## Matching a target formation energy within a set of crystals that contain zirconium

Among 10 crystals that contain zirconium, one with a formation energy of -1.27 eV/atom, within 0.10 eV/atom, is to be found. Candidates are calculated one at a time with PBE in VASP 6.6.1.

The candidates, with their known mean atomic mass:

| candidate | structure | mean atomic mass (u) |
|---|---|---|
| ZrHf2TiO8 | P-42m | 52.01 |
| Zr3Ta3Sb2 | Pmm2 | 132.51 |
| ZrSi2N4 | P2_1/m | 29.06 |
| Zr6CN3 | R3 | 60.14 |
| LiZrNbCo | Pmm2 | 62.50 |
| BaSrZr2O6 | P4/mmm | 50.34 |
| Zr2TiAl | Heusler | 64.32 |
| Ba3Zr2HfO9 | P4/mmm | 61.13 |
| Zr2HfNbO8 | Pmm2 | 48.49 |
| Zr4Co7Ge6 | Im-3m | 71.37 |

Previous results for crystals that contain zirconium indicate that a higher mean atomic mass mostly comes with a higher formation energy. Candidates were chosen with this in mind.

A first calculation, for BaSrZr2O6, gives -3.28 eV/atom.

Below target, so the next candidate has a higher mean atomic mass: Zr4Co7Ge6 at 71.37 u, giving -0.61 eV/atom.

Linear estimate: a mean atomic mass of about 66.17 u. Nearest remaining candidate: Zr2TiAl, at 64.32 u. Result: -0.16 eV/atom.

Against the rule of thumb, Zr2TiAl moved the result away from the target. Clearly the mean atomic mass is not the only factor, and the search goes on. Since the last value exceeds the target, a candidate with a lower mean atomic mass is chosen. ZrHf2TiO8 (52.01 u) gives -3.37 eV/atom.

A straight line through the last two results puts the target at a mean atomic mass of about 60.06 u. Of those left, Zr6CN3 comes nearest (60.14 u) and gives -1.26 eV/atom.

This crystal is the one sought, and the search ends.